# Sc3Al2N5 (R-3m): finding the biaxial strain in the (0001) plane that gives the wanted density

At what biaxial strain in the (0001) plane does the density of Sc3Al2N5 (R-3m) reach 4.60 g/cm³, within 0.02 g/cm³? We answer this with AM05 calculations in VASP. Pick from -4.5, -3, -1.5 and 0 %. Those are the only settings we can run.

At -3 %, the first run gives 4.50 g/cm³.

The last value was too low. Since stretching a crystal usually lowers its density, the right move is toward -4.5 %. The result there is 4.61 g/cm³. That is within the tolerance, so the search stops here.